At which share of Te replaced by Se does the lattice parameter c of Cd2Pb3Te5 (C2/m) reach 9.9739 Å, within 0.0300 Å? Calculations with r2SCAN in VASP are used to answer this question. Within this study, a crystal can be computed at 0, 20, 60, 80 and 100 % only.

A first calculation at 20 % yields 9.8809 Å. Too low, then, though one run cannot tell which way to adjust. A second run at 60 % produces 9.6217 Å. A straight line through the previous two results meets the target at approximately 6 %. Running at the nearest available setting, 0 %, gives 9.9653 Å. This meets the target within the tolerance, and three runs were needed in all.